Determination of the biaxial strain in the (0001) plane at which Ge4SnC3 (P3m1) attains a specified mean nearest-neighbour distance

The task is to find the biaxial strain in the (0001) plane at which Ge4SnC3 (P3m1) has a mean nearest-neighbour distance of 1.9990 Å, to within 0.0006 Å. The answer is sought through PBE calculations in GPAW. The available runs are limited to the settings 0, +0.5, +1 and +1.5 %.

A first run at +0.5 % gives 2.0004 Å. Given that stretching a crystal usually moves its atoms apart, a value that is too high points towards 0 %. The run at that setting gives 1.9974 Å. Between the adjacent settings 0 % and +0.5 % the result passes through the target of 1.9990 Å, but neither value is within the tolerance. The best available is +0.5 %, at 2.0004 Å. By linear interpolation the target would be reached at about +0.27 %.